Locating a target density within crystals of space group Pmm2 that contain selenium

Among 11 crystals of space group Pmm2 that contain selenium, a crystal with a density of 8.14 g/cm³ (tolerance 0.20 g/cm³) is sought. Each candidate is calculated separately with LDA in SIESTA 5.4.2.

For guidance, the previously known mean atomic mass of each candidate is listed.

| candidate | mean atomic mass (u) |
|---|---|
| MgZnTeSe | 74.1 |
| TiTlSeO | 86.8 |
| NbW2MoSe8 | 99.0 |
| Sn4TeSe2S | 99.1 |
| BeCd2HgSe4 | 93.8 |
| ZnBeTeSe | 70.2 |
| MgCdTeSe | 85.8 |
| Ta2WMoSe8 | 106.1 |
| ReWMo2Se8 | 99.5 |
| MgHgTeSe | 107.9 |
| PdPtTeSe | 127.0 |

In earlier results for crystals of space group Pmm2 that contain selenium, crystals with a higher mean atomic mass mostly also had a higher density, and this is used to direct the search.

The first candidate is ReWMo2Se8. Its density is 8.52 g/cm³. To lower the result, BeCd2HgSe4 is chosen, whose mean atomic mass is lower (93.8 u). Its value is 6.38 g/cm³. Assuming a linear relation between the last two points gives 98.5 u. The remaining candidate closest to this in mean atomic mass is NbW2MoSe8 (99.0 u). Its value is 8.26 g/cm³. This crystal is the one sought, and the search ends.